A survey of crystals of three elements for a chosen transverse speed of sound

To find which of 9 crystals of three elements reaches a transverse speed of sound of 1.760 km/s within 0.100 km/s, the candidates are calculated one after another with UPET 0.3.1 at the PET-OMat-S level.

Previous calculations have established the volume per atom for each candidate, and the table that follows gathers these results.

| candidate | volume per atom (Å³) |
|---|---|
| CaPbH4 (Pmn2_1) | 13.115 |
| NbCo6Mo (P4/mmm) | 11.789 |
| MoSiGe (Cmcm) | 14.444 |
| WMoO6 (Fm-3m) | 14.117 |
| Pt4Bi7Sb (R3) | 26.204 |
| Co4WMo (F-43m) | 11.990 |
| SrLi2Ga (R-3m) | 24.644 |
| Nb4CN3 (Pm-3m) | 11.154 |
| Al4CdPt (R-3m) | 19.254 |

For crystals of three elements, earlier results show that the volume per atom and the transverse speed of sound mostly move in opposite directions, with a larger volume per atom usually coinciding with a lower transverse speed of sound, and the search made use of this.

The search starts with NbCo6Mo, for which the calculation gives 3.498 km/s. The value lies above the target, which points to a candidate whose volume per atom is larger. For Al4CdPt, with 19.254 Å³, the result is 2.090 km/s. Too high a result leads next to SrLi2Ga, whose volume per atom of 24.644 Å³ is larger, and the calculation gives 1.720 km/s. As this result meets the target within the tolerance, this crystal is the one being looked for, and the search was complete after three runs.